The aim is to find, among 10 crystals of space group P4/mmm, one with a transverse speed of sound of 3.274 km/s, give or take 0.080 km/s. Candidates are calculated one by one with MACE-MPA-0 in MACE 0.3.16.

Each candidate's mean atomic mass is already available. Here they are.

| candidate | mean atomic mass (u) |
|---|---|
| HfMoSi4 | 64.46 |
| NaLaPb2O6 | 67.23 |
| NaLaZr2O6 | 44.03 |
| Mn2TeSe | 79.11 |
| YTiAl2O6 | 28.67 |
| Hf2VNi | 116.65 |
| RbLaRu2O6 | 52.25 |
| Al4CuPt | 61.09 |
| Hf2VRh | 127.71 |
| LuInN2 | 79.45 |

In earlier results for crystals of space group P4/mmm, a lower transverse speed of sound mostly came with a higher mean atomic mass, so the mean atomic mass serves as a guide.

We start with Al4CuPt. Its transverse speed of sound comes out at 2.618 km/s. Too low, so the next pick has a lower mean atomic mass. That is NaLaZr2O6, at 44.03 u, and it comes out at 3.689 km/s. Joining the last two results with a straight line suggests a mean atomic mass near 50.64 u. Among those left, RbLaRu2O6 is nearest with 52.25 u. It comes out at 2.918 km/s. The search ends without a match. Based on the results so far and the rule guiding the search, the wanted crystal should have a mean atomic mass between 44.03 u and 52.25 u, but none of the untried candidates falls in that range. The closest result was RbLaRu2O6's, at 2.918 km/s. This took three runs in total.